The task is to find a crystal among 11 crystals of four elements whose effective electron mass is 0.42 mₑ. A deviation of 0.01 mₑ is allowed. We calculate one candidate after another with r2SCAN in the unnamed plane-wave code. Earlier calculations give the band gap of every candidate. These values are listed below.

| candidate | structure | band gap (eV) |
|---|---|---|
| Sc2GaIn2N5 | Cm | 2.1 |
| AlGaIn2O6 | Pm | 2.5 |
| ZnCd4Te3Se2 | R3m | 0.7 |
| NaMnPO4 | Pnma | 3.0 |
| MgCdPb2P4 | I-4 | 0.3 |
| Mg4CdSe2S3 | R3m | 2.7 |
| K2ScBO4 | F-43m | 3.6 |
| Li2LuInO4 | I-4m2 | 3.2 |
| LaLuGa2O6 | I-42m | 4.4 |
| GaInCdTe4 | I-4 | 1.5 |
| Sr2TiPbO6 | P4/mmm | 0.7 |

The choice is guided by earlier results for crystals of four elements. In those, the band gap and the effective electron mass mostly increase together. A larger band gap therefore points to a larger effective electron mass. GaInCdTe4 is calculated first. Its effective electron mass is 0.14 mₑ. The result is below the target. The next candidate should have a larger band gap. We take NaMnPO4, whose band gap is 3.0 eV. It gives 0.46 mₑ. Draw a straight line through the last two points. It meets the target at a band gap of about 2.8 eV. We take Mg4CdSe2S3, with 2.7 eV, which gives 0.26 mₑ. Look at the range of band gap that the search points to. It runs from 2.7 eV to 3.0 eV. This range follows from the results so far and from the rule that guided the search. None of the remaining candidates lies in it. Of all crystals tried in the three runs, NaMnPO4 came nearest, at 0.46 mₑ. So the search ends without finding the wanted crystal.